Which of 14 carbon-doped crystals has a maximum gap near the Fermi level of 1.27 eV, within 0.08 eV? The maximum gap near the Fermi level is calculated with PBEsol in GPAW 26.7.0, one candidate at a time.

Earlier calculations provide the following distance to the site's neighbours for the candidates.

```
candidate  crystal structure                                                                defect  mean distance to neighbours (Å)
GeTe                      Cm  C-doped, −1.5% biaxial strain in the (11-20) plane, cell of 32 atoms                            2.861
Si3N4                 P6_3/m                                             C-doped, cell of 28 atoms                            1.818
Al4As3P                 Pmm2    C-doped, −2.4% biaxial strain in the (001) plane, cell of 32 atoms                            1.989
Si2GeN4                 Imma                                             C-doped, cell of 28 atoms                            1.942
GaAs             zinc blende                                             C-doped, cell of 32 atoms                            2.043
Si5Ge3                   R3m                                             C-doped, cell of 48 atoms                            2.067
Al3NO3                  R-3m                                             C-doped, cell of 28 atoms                            1.967
Y2PF3                   Cmmm                                             C-doped, cell of 24 atoms                            2.529
Al2Ga3As5                 Cm                                             C-doped, cell of 30 atoms                            2.018
SiGe5N8                   Pm                                             C-doped, cell of 28 atoms                            1.891
CaCd2P2                P-3m1                                             C-doped, cell of 30 atoms                            2.555
Si3Ge3N8                  Cc                                             C-doped, cell of 28 atoms                            1.863
HfO2                P4_2/mnm                                             C-doped, cell of 24 atoms                            2.210
Si3Ge                    R3m                                             C-doped, cell of 48 atoms                            1.999
```

Earlier results for carbon-doped crystals show that those with a larger distance to the site's neighbours mostly have a smaller maximum gap near the Fermi level. This guides the choice.

The search starts with C-doped Y2PF3, which gives 0.80 eV. Since the value is too low, the search moves to a smaller distance to the site's neighbours. C-doped HfO2, with 2.210 Å, gives 1.31 eV. The target was 1.27 eV. This crystal meets it within the tolerance, so the search stops here.